# The biaxial strain in the (100) plane needed for a set mean nearest-neighbour distance of Al3InSb4 (Pmm2)

At which biaxial strain in the (100) plane does the mean nearest-neighbour distance of Al3InSb4 (Pmm2) reach 2.681 Å, within 0.002 Å? Answered by MACE-MPA-0 calculations in MACE. Runs are possible only at -2.25, -1.5, -0.75 and 0 %.

Beginning at -0.75 %: 2.692 Å. The result so far is too high, and stretching a crystal usually moves its atoms apart. -2.25 % is therefore next and gives 2.671 Å.

By a linear estimate the target lies at about -1.54 %. Next run at -1.5 %, the nearest setting: 2.681 Å. -1.5 % meets the target: 2.681 Å, against 2.681 Å, after three runs.